## Search among single layers for a given ionisation energy

Problem: which of 11 single layers has an ionisation energy of 6.58 eV, within 0.06 eV? The ionisation energy is calculated with HSE06@PBE in GPAW, one candidate at a time. The geometries come from an earlier relaxation with r2SCAN+D3(BJ). The table gives the band gap of the candidates, taken from earlier calculations.

```
candidate	band gap (eV)
IrBr3	3.1
ZnI2	3.8
ZrHf3Se8	1.4
HfPt2S6	2.4
SnSe2	1.5
ZrPbBr6	4.0
SnS2	2.4
GaIn3Te4	2.0
Ga2SeS	3.1
InS	2.6
SnO2	4.4
```

For single layers, earlier results indicate that the ionisation energy is mostly higher where the band gap is larger. The choice of candidates follows this trend. The first candidate is Ga2SeS. Its ionisation energy comes out at 6.43 eV. The last result is too low, so the next candidate has a larger band gap: ZnI2, with 3.8 eV. It gives 6.63 eV. This is the crystal that was looked for. The search took two runs.